We want the share of Y replaced by Ga at which Y2O3 (R-3c) has a band gap of 2.4 eV, give or take 0.1 eV. To find it we run PBE calculations with the unnamed plane-wave code. Keep in mind, though, that runs are possible at 0, 25, 50, 75 and 100 % and nowhere in between.

We start at 75 %, which gives 2.7 eV.

We're too high, and we need a second point to see the trend, so we run at 100 %. The result is 2.4 eV.

That is close enough, and with two runs made the search is finished.